Using the strain along [100] under uniaxial stress to reach a given uniaxial stress for SnO2 (rutile)

We look for the strain along [100] under uniaxial stress that brings the uniaxial stress of SnO2 (rutile) to 1.366 GPa, with a tolerance of 0.100 GPa, using PBE calculations in CP2K. The set of available settings is limited to -1.5, -0.75, +0.75 and +1.5 %.

Starting at -1.5 %, we obtain -1.356 GPa. At this stage the value is too low. We know that more stretching needs more tensile stress, so we move to +0.75 % and obtain 0.590 GPa. A straight line through the last two runs reaches the target at about +1.65 %. The nearest available setting is +1.5 %, which gives 1.371 GPa. As this falls within the tolerance, we stop the search, having made three runs in total.